We are looking for a crystal with an ionisation energy of 4.98 eV, within 0.05 eV, among 13 films that contain antimony. The ionisation energy of each candidate is calculated with PBE in GPAW, one by one. We can start from earlier results, which give the following values of band gap for the candidates.

| candidate | crystal structure | film | band gap (eV) |
|---|---|---|---|
| AlGa2Sb2As(100) | Imm2 | 8.6 Å | 0.5 |
| Li2AgSb(100) | Cmcm | 8.1 Å | 0.4 |
| GaBSb2(11-20) | R3m | 4.0 Å | 0.9 |
| AlGa2Sb3(100) | I-4m2 | 8.8 Å | 0.6 |
| Lu2Sc2BiSb2P(11-20) | – | 9 Å, P at the surface | 0.2 |
| Al4SbAsP2(010) | Cm | 8.1 Å | 1.1 |
| In2BiSb(11-20) | – | 7 Å, Bi at the surface | 0.2 |
| Al8BiSbAs4P2(11-20) | – | 8 Å, Bi at the surface | 0.9 |
| Al3Ga3Bi2SbAs3(010) | Cm | 12.8 Å | 0.6 |
| Al3Ga2InSb6(100) | C2 | 20.0 Å | 0.6 |
| BSb(110) | zinc blende | 9.3 Å | 0.1 |
| Sb2Te2Se(010) | Pm | 14.7 Å | 0.4 |
| BiSbSe3(100) | Pnma | 17.4 Å | 0.9 |

Earlier results for films that contain antimony offer a useful guide: those with a larger band gap mostly have a higher ionisation energy as well.

AlGa2Sb2As(100) goes first, and its ionisation energy comes out at 4.70 eV. That falls short of the target, which points to a larger band gap. The choice is AlGa2Sb3(100), with a band gap of 0.6 eV, and it comes out at 4.67 eV. The result for AlGa2Sb3(100) moved away from the target, against the rule of thumb, so the band gap is not all that counts. The search goes on. Since the value falls short, we look for a larger band gap and choose GaBSb2(11-20), with 0.9 eV. Its result is 5.01 eV. That matches the target of 4.98 eV, so this crystal is the one the search was after.